For AlN (rock salt), we look for the biaxial strain in the (111) plane that gives a maximum zone-centre phonon frequency without LO shift of 463.2 cm⁻¹, accepting a deviation of 3.0 cm⁻¹. The runs are done with CP2K at the PBE+D4 level. In this protocol, the allowed settings are fixed to -1.6, -0.8, 0, +0.8 and +1.6 %. Intermediate settings cannot be run.

The first run, at 0 %, gives 478.3 cm⁻¹. That is too high. With one run we cannot tell which way to go, so a second run is made at +1.6 %. It gives 445.9 cm⁻¹. A straight line through the last two runs reaches the target at about +0.75 %. The nearest available setting is +0.8 %, which gives 462.0 cm⁻¹. The result is within the tolerance, which completes the search. In total we made three runs.